### Searching over share of B replaced by Al for a target band gap in BN (single layer)

Our question: at what share of B replaced by Al does the band gap of BN (single layer) reach 3.55 eV, within 0.08 eV? We answer it with TPSS calculations in VASP. We can only run the calculation at a fixed set of settings. These are 0, 25, 50, 75 and 100 %.

We begin with a run at 75 %. It returns 3.13 eV. That is too low. One run does not tell us which way to go. So we make a second run, at 25 %. It gives 4.25 eV.

Fit a straight line to the last two points. The target falls at roughly 56 %. So we run at 50 %, the nearest setting. We get 3.58 eV. This is close enough to the target of 3.55 eV. We stop here.